**Finding the biaxial strain in the (0001) plane that gives TaNbS4 (P-3m1) a chosen volume per atom**

For TaNbS4 (P-3m1), I searched for the biaxial strain in the (0001) plane that gives a volume per atom of 19.691 Å³ within 0.060 Å³, using calculations with r2SCAN+D3(BJ) in VASP 6.6.1. The settings available to me were -2, -1, 0, +1 and +2 %, and no others.

I began with a run at 0 %, which gave 19.169 Å³. Because stretching a crystal usually gives it more volume, and my value was too low, I tried +1 % next and obtained 19.497 Å³. I drew a straight line through my last two results, which crosses the target near +1.6 %. The nearest setting available was +2 %, giving 19.819 Å³. So the search ended here. The settings +1 % and +2 % are next to each other, and their results bracket 19.691 Å³ without either being close enough. I report +2 % as the closest, with 19.819 Å³. Drawing a straight line between the two results, I estimate that the target would be reached at about +1.6 %.

For reference, the table gives each of these runs in the sequence I ran them.

<table>
<tr><th>strain (%)</th><th>volume per atom (Å³)</th></tr>
<tr><td>0</td><td>19.169</td></tr>
<tr><td>1</td><td>19.497</td></tr>
<tr><td>2</td><td>19.819</td></tr>
</table>